Our question concerns TaNb2VO8 (Cmmm): which strain along [010] under uniaxial stress yields a volume per atom of 12.09 Å³ within 0.01 Å³? We proceed by running MACE-MPA-0 calculations in MACE 0.3.16. Since calculations could be done at -0.75, 0, +0.75 and +1.5 % only, the question must be answered among these values.

Starting at -0.75 %, we find 11.96 Å³. With the value too low, the relevant fact is that stretching a crystal usually gives it more volume. Accordingly the next run uses +0.75 %, giving 12.04 Å³. From a straight line through the two latest points, the target should lie at roughly +1.69 %. A run at +1.5 %, the nearest setting to this, yields 12.09 Å³. This lies within the tolerance, so 12.09 Å³ counts as reached after three runs in total.